# Finding the biaxial strain in the (001) plane that gives ZnTe (zinc blende) a chosen band gap

The question is which biaxial strain in the (001) plane brings the band gap of ZnTe (zinc blende) to 0.908 eV, within 0.010 eV. Calculations with PBE in GPAW answer it. Runs are possible only at -1.2, 0, +1.2 and +2.4 %.

Starting at −1.2 % yields 1.142 eV. The first setting lay at the edge of the range. The resulting value was too high. The search could only continue in one direction. It continued with 0 %. The value there is 1.124 eV. The last step helped but fell short. At +1.2 %, further along, the result is 1.014 eV. A straight line through the last two runs reaches the target near +2.4 %. The nearest available setting is +2.4 %. It gives 0.909 eV. The value falls inside the tolerance. The search took four runs in all.